For SrTiO3 (cubic perovskite), we search for the pressure that gives a maximum zone-centre phonon frequency without LO shift of 576 cm⁻¹, within 4 cm⁻¹, using PBE as implemented in Quantum ESPRESSO. We compute this quantity only at 0, 4, 8, 12 and 16 GPa.

At 0 GPa, the calculation yields 510 cm⁻¹.

The search starts at one end of the range, where the value turns out too low. The remaining settings all lie on one side, and the run with 8 GPa returns 555 cm⁻¹.

A straight line through the last two runs reaches the target at about 11.7 GPa. The nearest available setting, 12 GPa, gives 577 cm⁻¹.

This run satisfies the tolerance and completes the search.

The table below lists all runs described above in the order in which we performed them.

```
pressure (GPa),"max. phonon at Γ, no LO shift (cm⁻¹)"
0,510
8,555
12,577
```